### Matching a set Young's modulus within a group of crystals with the fluorite structure

Calculations with SevenNet-l3i5 in SevenNet search 8 crystals with the fluorite structure for a Young's modulus of 293 GPa, within 6 GPa. One candidate is calculated at a time.

The formation energy of every candidate is known from earlier calculations. It is listed in the following table.

| candidate | formation energy (eV/atom) |
|---|---|
| TiO2 | -2.757 |
| SnO2 | -1.395 |
| CoSi2 | -0.494 |
| NiSi2 | -0.361 |
| TiF2 | -2.779 |
| CrH2 | 0.048 |
| ZrO2 | -3.279 |
| HfO2 | -3.471 |

For crystals with the fluorite structure, earlier results link a higher formation energy with a lower Young's modulus in most cases. The choice of the next candidate followed this rule. First, TiF2 is tried. It gives a Young's modulus of 110 GPa. The result is too low. The next crystal, HfO2, has a lower formation energy of -3.471 eV/atom. It yields 291 GPa. With 291 GPa, HfO2 meets the target. The search ends here.